### Which of the crystals of space group Pmn2_1 has the wanted effective hole mass

Which of 12 crystals of space group Pmn2_1 has an effective hole mass of 1.451 mₑ, within 0.070 mₑ? The effective hole mass is calculated with PBE in VASP, one candidate at a time. Below are the candidates with their band gap, taken from earlier calculations.

| candidate | band gap (eV) |
|---|---|
| RuAsP | 0.48 |
| SnSiO4 | 1.71 |
| LiAgCl2 | 2.39 |
| CdHgSb2S4Cl2 | 1.42 |
| HfTiNi2Sn2 | 0.39 |
| Zn6TeCN2 | 0.63 |
| GaInN2 | 0.31 |
| Sc2ZrPbO6 | 3.06 |
| NbBiO4 | 3.30 |
| Al3AsP2 | 1.31 |
| GePbCl4 | 2.82 |
| In2PCl | 0.47 |

We rely on a trend seen in crystals of space group Pmn2_1. There, the effective hole mass is mostly larger when the band gap is larger. The trend applies only to crystals of space group Pmn2_1.

1. The search begins with HfTiNi2Sn2. The result is 0.746 mₑ.
2. This is too low. The next candidate should have a larger band gap. CdHgSb2S4Cl2, at 1.42 eV, gives 1.451 mₑ.

The result matches the target within the tolerance. The search ends with this crystal after two runs.